## Tuning the density of W5Mo2 (Fmmm) through the biaxial strain in the (001) plane

At which biaxial strain in the (001) plane does the density of W5Mo2 (Fmmm) reach 17.0 g/cm³, within 0.1 g/cm³? We answer this with calculations using PBE in VASP 6.6.1. Settings in between cannot be run. The allowed settings are -3, -1.5, 0, +1.5 and +3 %.

A first run at 0 % gives 16.4 g/cm³. So far the result is too low. Since stretching a crystal usually lowers its density, we move to −3 %. The result is 17.0 g/cm³. This result matches 17.0 g/cm³ within the tolerance. So the search is complete.